**Finding the strain along [100] under uniaxial stress that gives HfTiSi2 (Pmn2_1) the wanted mean nearest-neighbour distance**

The question is simple to state: what strain along [100] under uniaxial stress gives HfTiSi2 (Pmn2_1) a mean nearest-neighbour distance of 2.524 Å, to within 0.002 Å? Calculations with PBEsol in VASP provide the answer. The settings at which I am able to carry out runs are -1, 0, +1 and +2 %.

I begin at -1 %, which gives 2.506 Å.

My result is too low at this point. Since stretching a crystal usually moves its atoms apart, the next setting should be 0 %. It gives 2.513 Å.

A linear estimate based on the last two runs gives about +1.6 %. Since +2 % is the nearest setting available, I run it and find 2.530 Å.

From the last two runs, a straight line suggests about +1.3 %. I take +1 %, the nearest available setting, which gives 2.521 Å.

I have to stop here without a setting that works. The target, 2.524 Å, falls between the results for +1 % and +2 %, and these are adjacent settings. The nearer result belongs to +1 % (2.521 Å). Linear interpolation gives about +1.3 % for the target.